The goal here is to find, among 9 zinc-doped crystals that contain molybdenum, one with a change in volume per atom of 1.2 %, within 0.1 %. Candidates were calculated one after another with PBEsol in the unnamed code.

Earlier calculations give the following values of distance to the site's neighbours for the candidates.

| candidate | crystal structure | defect | mean distance to neighbours (Å) |
|---|---|---|---|
| TiCoMo | Ima2 | Zn-doped, cell of 24 atoms | 2.546 |
| GaMo2C | P6_3/mmc | Zn-doped, cell of 32 atoms | 2.889 |
| TiAl4Mo | Amm2 | Zn-doped, cell of 36 atoms | 2.789 |
| MoN | P6_3mc | Zn-doped, cell of 48 atoms | 2.162 |
| VMo4Si2Ge | I4/mcm | Zn-doped, cell of 32 atoms | 2.597 |
| MoB4 | Immm | Zn-doped, cell of 25 atoms | 2.099 |
| W2MoSi4Ge2 | Cm | Zn-doped, cell of 27 atoms | 2.647 |
| Co2NiMo2 | I4/mmm | Zn-doped, cell of 25 atoms | 2.594 |
| HfMoAs4 | Cm | Zn-doped, cell of 36 atoms | 2.913 |

Earlier results for zinc-doped crystals that contain molybdenum show that those with a larger distance to the site's neighbours mostly have a smaller change in volume per atom. This guides the choice of the next candidate. First in line is Zn-doped MoB4. Its change in volume per atom is 3.7 %. Too high, so we looked for a larger distance to the site's neighbours. The choice is Zn-doped W2MoSi4Ge2, whose distance to the site's neighbours is 2.647 Å, and the result is 0.5 %. The last two results, joined by a straight line, suggest a distance to the site's neighbours of about 2.527 Å. The nearest candidate still available is Zn-doped TiCoMo at 2.546 Å. It gives 1.2 %. That matches the target of 1.2 %, and the search ends with this crystal.